### Searching for a wanted Young's modulus across crystals of space group I4/mmm that contain copper

Here we search among 13 crystals of space group I4/mmm that contain copper for a Young's modulus of 122 GPa. A result within 4 GPa counts as a match. We calculate the candidates one after another with MACE-MPA-0 in MACE.

Before we begin, it helps to look at the formation energy of each candidate. The values come from earlier calculations and are shown below.

| candidate | formation energy (eV/atom) |
|---|---|
| Co2NiCu | 0.1034 |
| CoCu2 | 0.1312 |
| Ni3Cu4 | 0.0100 |
| Ta2NbCo2Cu | -0.0459 |
| Zn2Ni5Cu | -0.1063 |
| NiCu2Pt | -0.0703 |
| Ce2CuO4 | -2.8363 |
| Co2Cu | 0.1086 |
| Ba2La2CuO6 | -2.6305 |
| ScCu2PS2 | -0.5138 |
| Ta3Cu4 | 0.0597 |
| Ti2AlCu | -0.2410 |
| TaNb5Co4Cu2 | -0.0384 |

Among crystals of space group I4/mmm that contain copper, a higher formation energy mostly goes together with a higher Young's modulus, as earlier results show. This gives us a useful hint for choosing the next candidate. First we take Ba2La2CuO6, for which the Young's modulus is 112 GPa. Too low, so next comes ScCu2PS2 with a higher formation energy of -0.5138 eV/atom, giving 51 GPa. This is further from the target than before, which the rule of thumb did not predict for ScCu2PS2. Clearly, other things besides the formation energy play a part. We keep searching. Since the value is too low, a crystal with a higher formation energy is chosen next. This is CoCu2, with 0.1312 eV/atom, and it gives 156 GPa. A straight line through the last two results puts the target at a formation energy of about -0.0777 eV/atom. Of the candidates left, NiCu2Pt comes nearest, with -0.0703 eV/atom, and it gives 158 GPa. Against our expectation, NiCu2Pt lands further from the target. This reminds us that the formation energy is not the whole story. We carry on with the search. Since the value exceeds the target, the next candidate should have a lower formation energy. The calculation for Ti2AlCu, whose formation energy is -0.2410 eV/atom, gives 122 GPa. This falls within the tolerance, so the search is complete after five runs, and this crystal is our answer.